**Finding the strain along [1-100] under uniaxial stress that gives Te (P3_121) the wanted mean nearest-neighbour distance**

At which strain along [1-100] under uniaxial stress does the mean nearest-neighbour distance of Te (P3_121) come to 2.9078 Å, within 0.0004 Å? Calculations with PBEsol in VASP 6.6.1 answer this. Runs can only be set up at the following settings: -1.2, 0, +1.2 and +2.4 %.

We start at 0 % and obtain 2.9114 Å. At this point the result is too high, but one run cannot show the direction. A second run at +2.4 % yields 2.9037 Å. Drawing a straight line through the last two results gives an estimate of about +1.1 %. We run at +1.2 %, the nearest available setting, and get 2.9078 Å. This result lies within the tolerance, and the search ends here.

The table below lists every run described above, in the order in which they were made.

```
strain (%),mean nearest-neighbour distance (Å)
0,2.9114
2.4,2.9037
1.2,2.9078
```